## Which biaxial strain in the (001) plane gives MnRu2Si (Heusler) the wanted density

Target: a density of 9.355 g/cm³ ± 0.020 g/cm³ for MnRu2Si (Heusler), by adjusting the biaxial strain in the (001) plane. Calculations: PET-OMat-S, UPET. Runs are only possible at the settings -1.5, 0, +1.5 and +3 %.

We start at 0 % and obtain 9.195 g/cm³.

Stretching a crystal usually lowers its density. With the value so far too low, the search continues at -1.5 %, which yields 9.342 g/cm³.

This is within the tolerance, so the search ends.